The question here is at which biaxial strain in the (001) plane the lattice thermal conductivity at 300 K of SrO (rock salt) reaches 6.8 W/(m K), within 0.3 W/(m K). We'll answer it with PBEsol calculations in Quantum ESPRESSO. The runs are limited to 0, +0.75, +1.5 and +2.25 %, with nothing in between.

At 0 %, the result is 12.1 W/(m K). Here the first run already used the outermost setting and landed too high. With only one side left to try, we take +1.5 %, and the result is 8.3 W/(m K). A straight line through the last two runs hits the target at about +2.09 %. The nearest setting we can use is +2.25 %, which gives 6.9 W/(m K). That lands inside the tolerance around the target of 6.8 W/(m K), so we stop.